At what biaxial strain in the (010) plane does the minimum direct gap of NaLi7O4 (Cm) come to 4.13 eV, within 0.01 eV? Calculations with PBEsol in VASP 6.6.1 answer this. The runs are restricted to -0.5, 0, +0.5 and +1 %.

The search starts at -0.5 %, with 4.34 eV. The next run uses 0 % and gives 4.27 eV. It lies on the only remaining side, because the first run, at an extreme setting, was too high. A straight line through the last two runs reaches the target at about +1.00 %, and the nearest available setting, +1 %, gives 4.13 eV. The target of 4.13 eV is thus met within the tolerance.